**The strain along [010] under uniaxial stress at which Cr3AlB4 (Pmmm) attains a prescribed volume per atom**

This section seeks the strain along [010] under uniaxial stress for which Cr3AlB4 (Pmmm) attains a volume per atom of 8.61 Å³, allowing a deviation of 0.02 Å³. The volume per atom is calculated with PBEsol using VASP. Runs were possible at -1.5, 0, +1.5 and +3 % only, and the discussion below is confined to these settings.

A first run is made at 0 %, yielding 8.51 Å³. At +3 %, the calculation gives 8.66 Å³. This setting was selected because the preceding value was too low and because stretching a crystal usually gives it more volume. From the last two runs, a linear estimate gives about +2.0 %. Of the available settings, +1.5 % lies closest, and it yields 8.58 Å³. It follows that none of the available settings satisfies the criterion. The target of 8.61 Å³ lies between the values obtained at +1.5 % and +3 %, two neighbouring settings, but each deviates by more than the tolerance. The smaller deviation belongs to +1.5 %, at 8.58 Å³. By linear interpolation, the target would be reached at approximately +2.1 %.